Which biaxial strain in the (001) plane gives SrF2 (fluorite) an isotopically pure lattice thermal conductivity at 300 K of 11.32 W/(m K), within 0.20 W/(m K), is determined here by calculations with PBEsol in Quantum ESPRESSO. Runs could be performed at -2.4, -1.6, -0.8 and 0 % and at no other settings.

Starting at -0.8 %, the value obtained is 9.20 W/(m K). This is too low, and one run does not show which way to go, so a second run is made at -1.6 %. It gives 10.24 W/(m K). Drawing a straight line through the last two results puts the target near -2.43 %, so the next run is at -2.4 %, the closest setting available. It gives 11.24 W/(m K). Since this is within the tolerance of the target value, the search was complete after three runs.

Listed below, in order of execution, are all the runs discussed so far.

| strain (%) | lattice thermal conductivity at 300 K, single isotopes (W/(m K)) |
|---|---|
| -0.8 | 9.20 |
| -1.6 | 10.24 |
| -2.4 | 11.24 |